Which of 14 crystals that contain titanium has a formation energy of -0.4323 eV/atom, within 0.1000 eV/atom? We calculate the formation energy with PBEsol in the unnamed plane-wave code, one candidate at a time.

We already know the mean nearest-neighbour distance of each candidate from earlier calculations:

| candidate | mean nearest-neighbour distance (Å) |
|---|---|
| TiNiSi2 (Pmn2_1) | 2.3984 |
| SrSc2TiO6 (P4/mmm) | 2.1163 |
| SrCa3Ti2Pb2O12 (P-4) | 2.0658 |
| HfTiO4 (Cmmm) | 1.9817 |
| TiTa2NbN4 (P3m1) | 2.1656 |
| TiPt3 (Cu3Au type) | 2.7574 |
| TiPb2O6 (C222) | 1.9088 |
| TiVGe (I4/mmm) | 2.5604 |
| TiMo3 (Fm-3m) | 2.7037 |
| TiAl2Mo (I4/mmm) | 2.7180 |
| TiNb5Co8Ag2 (P2/m) | 2.4801 |
| TiNbRu2 (P4/mmm) | 2.6519 |
| TiAl5Ir (P4/mmm) | 2.5804 |
| ZrTi3N4 (P4/mmm) | 2.0872 |

We can lean on earlier results for crystals that contain titanium. In those, crystals with a larger mean nearest-neighbour distance mostly had a higher formation energy. The choice follows this trend.

Our first calculation is for TiVGe. It gives -0.6338 eV/atom.

That is too low. So next we pick a crystal with a larger mean nearest-neighbour distance: TiNbRu2, at 2.6519 Å. It gives -0.4781 eV/atom.

This is the crystal we were looking for.